The aim here is to find the strain along [100] under uniaxial stress at which the volume per atom of Zr2TiMoS8 (P2/m) reaches 20.27 Å³, within 0.03 Å³. This is done with calculations using rev-vdW-DF2 in VASP 6.6.1. Only a fixed set of settings is available for the runs, namely -2, -1, 0, +1 and +2 %.

The first run, at −1 %, gives 19.86 Å³.
Because stretching a crystal usually gives it more volume, and the value at this point is too low, it makes sense to move to +1 %. This run gave 20.12 Å³.
A straight line through the last two runs reaches the target at about +2.2 %. The nearest setting available is +2 %, which gives 20.25 Å³.
This meets the target of 20.27 Å³ within the tolerance, and the search ends.